The runs below search for the biaxial strain in the (0001) plane that gives ZrVSe2S2 (P-3m1) a maximum atomic spin moment of 1.19 μB, allowing 0.01 μB either way. They were done with PBE+D3(BJ) in VASP 6.6.1. Within this data set, results can only be looked up at -1.5, 0, +1.5 and +3 %.

Starting at +1.5 %, the calculation gives 1.24 μB.

This is too high. With one run it is not yet clear which way to go, so a second run is made at −1.5 %. It gives 1.14 μB.

The last two runs define a straight line that meets the target at about 0.0 %. The nearest setting available is 0 %, where the calculation gives 1.19 μB.

That lies close enough to the target of 1.19 μB, so no further runs are needed.